Among 13 crystals that contain germanium, one with an effective electron mass of 0.37 mₑ, within 0.02 mₑ, is wanted. Calculations with GLLB-SC in GPAW treat one candidate at a time. A separate relaxation with rev-vdW-DF2 supplied the crystal structures. Previous calculations supply the band gap for all candidates. They are listed below.

| candidate | structure | band gap (eV) |
|---|---|---|
| MgGeO2 | Pnma | 2.4 |
| GeO | Cmc2_1 | 3.2 |
| Ge4TeSeS2 | Pc | 1.0 |
| GeSnBi4Se8 | C2/m | 0.7 |
| GeBi2Sb2S7 | P-3m1 | 1.0 |
| Ge2BiSb3Se8 | Cm | 0.5 |
| GeBi2Sb2Se7 | P-3m1 | 0.4 |
| Ge4Se3S | Cc | 1.4 |
| Ge2IN | Pmn2_1 | 1.4 |
| Ge2TeSe | Pmc2_1 | 0.8 |
| GePbSeS | Pm | 1.2 |
| Ge2As2Te5 | P-3m1 | 0.6 |
| GeF2 | Pnma | 6.5 |

For crystals that contain germanium, previous results link the two properties. A larger band gap usually comes with a larger effective electron mass. This guides the choice.

Starting with GeSnBi4Se8, we obtain 0.17 mₑ.

The next candidate, MgGeO2, has a larger band gap of 2.4 eV, since the last result was too low. It gives 0.67 mₑ.

Since the value is too high, the next candidate should have a smaller band gap. For Ge2TeSe (0.8 eV), the result is 0.26 mₑ.

A straight line through the last two results puts the target at a band gap of about 1.2 eV. Among the remaining candidates, GePbSeS comes nearest with 1.2 eV, and it gives 0.38 mₑ.

This lies within the tolerance. This crystal is the one that was sought.